# Finding the biaxial strain in the (001) plane that gives PbSe (rock salt) its wanted density

Calculations with r2SCAN in VASP tell us at which biaxial strain in the (001) plane the density of PbSe (rock salt) equals 7.993 g/cm³ within 0.030 g/cm³. The available runs use -2, -1, 0, +1 and +2 %, and nothing lies in between.

A first run at 0 % returns 8.058 g/cm³. The current result is too high. Since stretching a crystal usually lowers its density, the next run moves to +2 %, which gives 7.777 g/cm³. The target lies between the results at 0 % and +2 %, so the next run is at +1 %, between them. It gives 7.916 g/cm³. No available setting meets the target of 7.993 g/cm³. The neighbouring settings 0 % and +1 % bracket it, yet both miss the tolerance. Of the two, 0 % comes closest at 8.058 g/cm³, and a linear interpolation places the target near +0.5 %.